The question to be answered is at which biaxial strain in the (001) plane the strain normal to the plane of LaInCu2O4 (C2/m) reaches -2.403 %, within 0.200 %. It is answered by calculations with PBE in the unnamed code. It is assumed that runs are possible at -2, -1, +1 and +2 % and at no other settings.

First, the calculation is carried out at -2 %. The result is 2.408 %. The next setting is fixed by the observation that a crystal that is stretched in a plane usually gets thinner across it. As the present value is too high, the run is made at -1 %. It gives 1.206 %.

A straight line through the last two runs reaches the target at about +2.0 %. The nearest available setting is +2 %, which gives -2.407 %. The target of -2.403 % is thus met within the tolerance, and the search is complete after three runs.